## Screening crystals that contain cadmium for a target effective hole mass

Which of 10 crystals that contain cadmium has an effective hole mass of 0.254 mₑ, within 0.030 mₑ? We calculate the effective hole mass with PBEsol in the unnamed plane-wave code, one candidate at a time. The table below gives the minimum direct gap for each candidate, taken from earlier calculations.

| candidate | structure | minimum direct gap (eV) |
|---|---|---|
| Be5CdTe6 | P31m | 2.315 |
| Cd2PbSe3 | P3m1 | 0.974 |
| ZnCd3Te4 | P3m1 | 0.663 |
| Mg2ZnCdS4 | P3m1 | 1.921 |
| Cd4SiGeO8 | I-4 | 1.357 |
| Cd4HgTe5 | Imm2 | 0.321 |
| ZnCd5SeS5 | P31m | 1.033 |
| Cd4HgS5 | I-4 | 0.679 |
| MgCd2HgSe4 | I-42m | 0.605 |
| CdPbTe2 | P-4m2 | 1.155 |

Earlier results for crystals that contain cadmium show that those with a larger minimum direct gap mostly have a larger effective hole mass, and we use this to guide the choice. First, Cd4SiGeO8 is calculated, with a result of 1.766 mₑ. Since the result is above the target, the next candidate should have a smaller minimum direct gap. We choose Cd4HgTe5 (0.321 eV), which gives 0.081 mₑ. From a straight line through the two most recent results, the target corresponds to a minimum direct gap of about 0.427 eV. The closest remaining crystal is MgCd2HgSe4 (0.605 eV), with a result of 0.181 mₑ. A linear estimate from the last two results places the target near a minimum direct gap of 0.812 eV. The nearest remaining candidate is Cd4HgS5 (0.679 eV), which yields 0.213 mₑ. Since the result is below the target, the next candidate should have a larger minimum direct gap. We choose Cd2PbSe3 (0.974 eV), which gives 0.833 mₑ. After five runs, we stop the search without having found the crystal we were looking for. The rule we followed, together with the values obtained so far, places the wanted minimum direct gap between 0.679 eV and 0.974 eV. No candidate left on the list lies in that interval. The nearest value we obtained was 0.213 mₑ, for Cd4HgS5.